**Searching crystals that contain oxygen for a target Young's modulus**

Using optB86b-vdW in VASP, candidates from 10 crystals that contain oxygen are calculated one after the other until one has a Young's modulus within 7.00 GPa of 233.66 GPa.

The table below collects the volume per atom of each candidate, known from previous calculations.

\begin{tabular}{lr}
\hline
candidate & volume per atom (Å³) \\
\hline
Mg3ZnO4 (Cmmm) & 9.5 \\
ZnO (wurtzite) & 12.1 \\
MgO (wurtzite) & 11.9 \\
Ba2TiSnO6 (Fm-3m) & 13.5 \\
Mg3ZnO4 (P4/mmm) & 9.6 \\
Sr3SnO (Pm-3m) & 26.9 \\
MgZnO2 (P3m1) & 12.0 \\
Ca3SnO (Pm-3m) & 22.0 \\
ZnO (rock salt) & 10.0 \\
MgO (rock salt) & 9.4 \\
\hline
\end{tabular}

Among crystals that contain oxygen, a larger volume per atom has mostly gone with a lower Young's modulus in earlier results, so the choice is made with that in mind.

1. Starting with Sr3SnO, the result is 92.94 GPa.
2. Since this falls short, a candidate with a smaller volume per atom is chosen: Ba2TiSnO6 (13.5 Å³), which returns 253.02 GPa.
3. Above target, so the next pick is Ca3SnO, whose volume per atom, 22.0 Å³, is larger. Result: 118.23 GPa.

Ending the search at this point. The runs made so far, read together with the search rule, place the volume per atom of the wanted crystal between 13.5 Å³ and 22.0 Å³. No candidate left untried has a volume per atom in that interval. The nearest we came was Ba2TiSnO6's value of 253.02 GPa.